### Screening of crystals that contain indium for a target minimum direct gap

The task is to find which of 12 crystals that contain indium has a minimum direct gap of 0.7 eV, within 0.1 eV. Single-candidate runs with PBE in GPAW are used. Table: formation energy of the candidates, from earlier calculations.

| candidate | structure | formation energy (eV/atom) |
|---|---|---|
| AlGaIn2O6 | R3 | -1.9193 |
| In2SiGeO7 | Cm | -1.8783 |
| AlIn3AsP3 | R3m | -0.3280 |
| In2Si2O7 | C2/m | -2.1818 |
| NaInGeF6 | F-43m | -2.3986 |
| Al2GaInS6 | R3 | -0.7651 |
| Al5GaInAs7 | Cm | -0.4249 |
| AlGa3InAs5 | Cm | -0.3449 |
| In2BAsP2 | Imm2 | -0.0870 |
| AlIn4P5 | I-4 | -0.3319 |
| YSc2Al2InN6 | C2 | -1.1021 |
| Sc2Al3In3N8 | Cmm2 | -0.7887 |

The selection uses a trend seen in earlier results for crystals that contain indium: a higher formation energy mostly comes with a smaller minimum direct gap.

Starting with In2SiGeO7 gives 2.3 eV.

Too high. Moving to a higher formation energy, Al2GaInS6 (-0.7651 eV/atom) is calculated next and gives 1.5 eV.

This is too high, so a crystal with a higher formation energy is next: In2BAsP2, with a formation energy of -0.0870 eV/atom. It gives 0.5 eV.

A straight line through the previous two results gives a formation energy of about -0.2226 eV/atom for the target. Next is AlIn3AsP3 (-0.3280 eV/atom), the nearest remaining, with 0.8 eV.

The search is complete after four runs: AlIn3AsP3 gives 0.8 eV.